Our goal is a cohesive energy of 3.50 eV/atom, within 0.08 eV/atom, among 12 crystals of two elements. We run Hartree-Fock in VASP on one candidate at a time. Before running these calculations, we relaxed all structures with r2SCAN+D3(BJ). We already know the mean atomic mass of all candidates. Here it is:

| candidate | structure | mean atomic mass (u) |
|---|---|---|
| InS | R3m | 73 |
| InSe | R3m | 97 |
| SiO2 | CdI2 type | 20 |
| SiS2 | CdI2 type | 31 |
| SiSe2 | CdI2 type | 62 |
| GeS2 | P4_2/nmc | 46 |
| SiS2 | Ibam | 31 |
| GeO2 | CdI2 type | 35 |
| CS2 | rutile | 25 |
| SiS2 | P4_2/nmc | 31 |
| CO2 | rutile | 15 |
| SO2 | Aea2 | 21 |

Earlier results for crystals of two elements show that those with a higher mean atomic mass mostly have a lower cohesive energy. We use this to guide the choice.

1. First we calculate SiSe2 and get 1.65 eV/atom.
2. That is too low, so we move to a crystal with a lower mean atomic mass: CO2, at 15 u. It gives 3.54 eV/atom.

With this result, the crystal we were after has been found.